### Screening crystals that contain zinc by minimum direct gap

This search goes through 10 crystals that contain zinc for a minimum direct gap of 0.5 eV, within 0.1 eV. LDA (VWN) calculations in FLEUR MaX-R8.1 treat one candidate at a time. Atomic positions and cells were first relaxed with LDA.

Known mean atomic mass of the candidates:

| candidate | structure | mean atomic mass (u) |
|---|---|---|
| MgZnO2 | P4/mmm | 30.4 |
| MgZn2O3 | P3m1 | 33.8 |
| Mg3ZnO4 | P3m1 | 25.3 |
| ZnCd3S4 | P3m1 | 66.4 |
| Mg3ZnSe4 | P3m1 | 56.8 |
| ZnCdTeSe | Pmm2 | 96.1 |
| ZnSe | zinc blende | 72.2 |
| MgZn2Se3 | Imm2 | 65.3 |
| MgZn2Se3 | P3m1 | 65.3 |
| MgZn2O3 | Imm2 | 33.8 |

In earlier results for crystals that contain zinc, mean atomic mass and minimum direct gap mostly move in opposite directions. A candidate with a higher mean atomic mass is therefore expected to have a smaller minimum direct gap.

1. First: MgZn2Se3 (Imm2). Result: 1.6 eV.
2. The result exceeds the target, so a crystal with a higher mean atomic mass follows. ZnCdTeSe, with 96.1 u, gives 0.5 eV.

The result lies within the tolerance, so this is the crystal being sought.